Sought: the biaxial strain in the (0001) plane at which the density of Ge (P6_3/mmc) reaches 5.130 g/cm³, within 0.010 g/cm³. This is answered by calculations with PBE+rVV10L in VASP 6.6.1. Runs are restricted to the settings -3, -2, -1 and 0 %.

At 0 %, the first result is 5.047 g/cm³. The value so far is too low. Since stretching a crystal usually lowers its density, -2 % was run next. It gave 5.222 g/cm³. A straight line through the last two runs reaches the target at about -0.9 %. The nearest available setting, -1 %, gives 5.135 g/cm³. This is within the tolerance of the target, and the search ends.